The question here is at which pressure the minimum optical phonon frequency of GeO2 (rutile) reaches 149.7 cm⁻¹, to within 1.0 cm⁻¹. We answer it with PET-MAD-S 1.6 calculations in UPET 0.3.1. The runs are restricted to 0, 3, 6, 9 and 12 GPa. No other settings can be used.

The search begins with a run at 0 GPa, giving 169.9 cm⁻¹. The first setting tried sits at the edge of the range, and the result was too high. Only settings on one side are left to try. 6 GPa comes next and yields 160.3 cm⁻¹. Drawing a straight line through the last two results puts the target at roughly 12.6 GPa. We therefore run at 12 GPa, the closest setting available, and get 149.4 cm⁻¹. That is close enough to the target of 149.7 cm⁻¹, and the search stops after three runs.